We look for the shear strain between [11-20] and [1-100] that brings the minimum direct gap of SiGe5N8 (R-3m) to 3.221 eV (tolerance 0.030 eV), calculating with HSE06@PBE in GPAW. Structure relaxation was done earlier, with PBEsol. Settings available for runs: 0, +2.25, +4.5 and +6.75 %. Intermediate values are not covered.

Starting at 0 %, the result is 3.374 eV.

+2.25 % is tried next and gives 3.231 eV. It was the only direction left, because the first run used an extreme setting and its value was too high.

This matches the target of 3.221 eV within tolerance. The search stops after two runs.